# Selecting from crystals of space group I-4m2 by mean nearest-neighbour distance

Calculations with r2SCAN+D3(BJ)-ATM in the unnamed plane-wave code are run on 10 crystals of space group I-4m2 in turn. The aim is a mean nearest-neighbour distance of 2.60 Å. The tolerance is 0.03 Å.

The table below gives the known mean atomic mass of each candidate.

```json
[
  {"candidate": "ZrZnAgC2", "mean atomic mass (u)": 58},
  {"candidate": "TiSnO4", "mean atomic mass (u)": 38},
  {"candidate": "Ti2SiGeO8", "mean atomic mass (u)": 27},
  {"candidate": "Ga3Sb2As", "mean atomic mass (u)": 88},
  {"candidate": "TiGeO4", "mean atomic mass (u)": 31},
  {"candidate": "Ga3SbAs2", "mean atomic mass (u)": 80},
  {"candidate": "Ga3As2P", "mean atomic mass (u)": 65},
  {"candidate": "TiSiO4", "mean atomic mass (u)": 23},
  {"candidate": "AlGa5In2As8", "mean atomic mass (u)": 75},
  {"candidate": "In2CuAsTe2", "mean atomic mass (u)": 104}
]
```

Earlier results for crystals of space group I-4m2 show that those with a higher mean atomic mass mostly have a larger mean nearest-neighbour distance. This guides the choice of candidates. ZrZnAgC2 is calculated first. It gives 2.11 Å. The value is too low. In2CuAsTe2 is calculated next, because its mean atomic mass of 104 u is higher. The result is 2.61 Å. The target of 2.60 Å is met by this crystal. The search stops after two runs.